# Finding the share of In replaced by Al that gives In4Sb3As (P-43m) a target density

We determine, through calculations with PET-OMat-S in UPET, the share of In replaced by Al at which the density of In4Sb3As (P-43m) equals 4.956 g/cm³ within 0.060 g/cm³. Runs were possible at 0, 25, 50, 75 and 100 % and at no other settings, which limits the question to these points.

The search opens with a run at 0 %, which gives 5.372 g/cm³. With the first run at a limit of the range and its value too high, the search could move in one direction only. It turned next to 25 %, and the result was 5.099 g/cm³.

Since the last change was in the right direction but too small, we go further to 50 % and obtain 4.783 g/cm³. The target of 4.956 g/cm³ falls between the results for 25 % and 50 %, and since no setting lies between these two, the search stops here without success. Of the pair, 25 % comes closest, at 5.099 g/cm³. A linear estimate between the two gives about 36 %.

For reference, the runs discussed so far are gathered below in the sequence in which they were performed.

```
share replaced (%)  density (g/cm³)
0                             5.372
25                            5.099
50                            4.783
```